Finding the strain along [100] under uniaxial stress that gives La2MgTiO6 (P2_1/c) a chosen minimum direct gap

At which strain along [100] under uniaxial stress does the minimum direct gap of La2MgTiO6 (P2_1/c) reach 3.162 eV, within 0.007 eV? We answer this with PBE calculations in CP2K 2026.2. The calculations cover only the settings 0, +1, +2 and +3 %.

At 0 %, the starting point, the calculation yields 3.301 eV. An extreme setting starts the search, and its result exceeds the target. This leaves candidates on one side only. Among them, +1 % comes next and gives 3.255 eV. A straight line through the last two runs reaches the target at about +3.0 %. The nearest available setting is +3 %, and it gives 3.158 eV. This lies within the tolerance, and the search ends after three runs.